Strain along [1-100] under uniaxial stress needed for a given minimum direct gap in ZrS2 (CdI2 type)

Target for ZrS2 (CdI2 type): minimum direct gap of 1.36 eV, tolerance 0.01 eV. The setting varied is strain along [1-100] under uniaxial stress. Calculations use rev-vdW-DF2 in Quantum ESPRESSO. Runs are possible only at 0, +0.5, +1 and +1.5 %.

Starting at +1.5 %: 1.32 eV. Too low on the first run, which already used an extreme setting. The search can only continue on the opposite side. +0.5 % gives 1.39 eV. A straight line through the last two runs reaches the target near +0.93 %. Nearest available setting +1 % gives 1.35 eV. That meets the target of 1.36 eV within tolerance. Search closed after three runs.

All runs described above are listed below in the order they were made.

| strain (%) | minimum direct gap (eV) |
|---|---|
| 1.5 | 1.32 |
| 0.5 | 1.39 |
| 1 | 1.35 |